### Tuning the volume per atom of Co3NiSi8 (I4/mmm) by biaxial strain in the (001) plane

To find the biaxial strain in the (001) plane at which Co3NiSi8 (I4/mmm) had a volume per atom of 12.722 Å³, within 0.010 Å³, a series of PBEsol calculations was run in VASP 6.6.1. Runs could be performed only at 0, +0.75, +1.5 and +2.25 %.

The first value obtained, at 0 %, was 12.562 Å³. The result up to this point had been too low. As stretching a crystal usually gives it more volume, +1.5 % lay on the side that should correct this, and it gave 12.725 Å³. That value was close enough to 12.722 Å³, and no further runs were made. In total the search took two runs.